Finding the share of P replaced by As that sets the bulk modulus of Be2SiGeP4 (I-4)

The bulk modulus of Be2SiGeP4 (I-4) should come to 91.30 GPa, give or take 0.70 GPa. We vary the share of P replaced by As and compute the bulk modulus with r2SCAN in VASP. The search is limited to 0, 25, 50, 75 and 100 %. Runs at other settings are not possible.

We start at 75 %. The result is 84.19 GPa. Below target. With only one run the direction is unclear, so we test 100 %, which gives 80.63 GPa. A straight line through the last two points gives about 25 %. The nearest available setting is 25 %. It yields 91.66 GPa. This is within the tolerance, so the search ends.